## Ni3Cu (I4/mmm): strain along [110] under uniaxial stress required for a given density

For Ni3Cu (I4/mmm), the density is to be brought to 8.83 g/cm³, within 0.01 g/cm³, by choice of strain along [110] under uniaxial stress. Each run is a calculation with MEAM in LAMMPS 22 Jul 2025. Runs can be carried out at -3, -1.5, 0, +1.5 and +3 % and at no other setting.

At 0 %, the first run yields 8.94 g/cm³. The last result is too high, and stretching a crystal usually lowers its density. Accordingly, +3 % is tried next. It yields 8.83 g/cm³. This meets the target 8.83 g/cm³ within the tolerance. The search ends, having taken two runs.